The mean nearest-neighbour distance of MgNi2O3 (P-3m1) is to reach 2.0826 Å within 0.0010 Å. The biaxial strain in the (0001) plane needed is found by calculations with rigid-ion Morse in LAMMPS. The available settings are limited to -3, -2, -1 and 0 %.

At 0 %: 2.1006 Å. Current value: too high. Because stretching a crystal usually moves its atoms apart, the search moves to -1 % and obtains 2.0913 Å.

The last two runs, joined by a straight line, put the target near -1.9 %. At -2 %, the closest setting available: 2.0820 Å. That matches 2.0826 Å within tolerance, and the search stops here, after three runs.

All runs, in the order made:

| strain (%) | mean nearest-neighbour distance (Å) |
|---|---|
| 0 | 2.1006 |
| -1 | 2.0913 |
| -2 | 2.0820 |